**Dependence of the lattice parameter b of Y3InN4 (Pmmm) on share of Y replaced by Al**

We sought the share of Y replaced by Al at which the lattice parameter b of Y3InN4 (Pmmm) reaches 4.5393 Å, within 0.0300 Å, using PET-OMAD-S calculations in UPET 0.3.1. The accessible settings are restricted to 0, 33.3, 66.7 and 100 %.

The initial run at 100 % resulted in 4.2574 Å. Starting at the limit of the range, the first run gave too low a value. The remaining settings all lie on one side of it. Of these, 33.3 % comes next. Its run gives 4.7631 Å. From the last two runs, a linear estimate puts the target at about 63 %. The run at the nearest setting, 66.7 %, yielded 4.5324 Å. This meets the tolerance. In total, the search required three runs.